There are 9 candidates, all of them crystals that contain indium. We want one with a mean nearest-neighbour distance of 2.0980 Å, accurate to 0.0300 Å. The calculations use PBEsol, run in VASP 6.6.1. The table below gives the known mean atomic mass of every candidate.

| candidate | mean atomic mass (u) |
|---|---|
| ZrIn (P4/nmm) | 103.02 |
| Al2InPN2 (P3m1) | 37.96 |
| Li2InPd (F-43m) | 58.78 |
| Sc3InN4 (P-43m) | 38.21 |
| In7As6P (R3m) | 91.73 |
| Ga3In2As4P (I-4m2) | 76.95 |
| In4As3P (I-42m) | 89.38 |
| Ga2In2Sb3P (P3m1) | 95.67 |
| Sc2Al2InN5 (C2/m) | 32.87 |

Among crystals that contain indium, a higher mean atomic mass mostly goes with a larger mean nearest-neighbour distance. This is known from earlier results. It helps us choose the next candidate. A first calculation for ZrIn yields a mean nearest-neighbour distance of 2.9823 Å. That value is too high. A lower mean atomic mass should help, so we try Sc2Al2InN5 (32.87 u). The result is 2.0995 Å. This lies within the tolerance. The search therefore stops at this crystal.